### Li (hcp): reaching a target density by varying the share of Li replaced by Zn

This entry searches for the share of Li replaced by Zn at which Li (hcp) has a density of 0.984 g/cm³, within 0.200 g/cm³. All runs use PET-OMAD-S in UPET. Runs are available only at 0, 12.5, 50, 75 and 100 %.

Starting at 0 % gives 0.569 g/cm³. The first run sat at an extreme setting and came out too low. That leaves settings on one side only. 50 % is next. It gives 4.198 g/cm³.

Since the target falls between the runs at 0 % and 50 %, 12.5 % is tried next. It gives 1.344 g/cm³. Result: no setting found. The target, 0.984 g/cm³, sits between the values for the neighbouring settings 0 % and 12.5 %. 12.5 % is nearest with 1.344 g/cm³. A linear estimate places 0.984 g/cm³ at about 7 %.